This entry determines, by calculations with rVV10 in the unnamed plane-wave code, the pressure that brings the mean nearest-neighbour distance of IrOsSe4 (P2/m) to 2.5190 Å within 0.0007 Å. Calculations are available at the following settings only: 0, 1, 2 and 3 GPa.

The initial run is made at 0 GPa and gives 2.5330 Å. Given that pressure usually brings the atoms closer together, a value that is too high points towards 2 GPa. The run at that setting gives 2.5232 Å. Drawing a straight line through the two latest results gives roughly 2.9 GPa. The run is made at 3 GPa, the nearest available, and returns 2.5186 Å. The target of 2.5190 Å is met at 3 GPa, with 2.5186 Å, after three runs.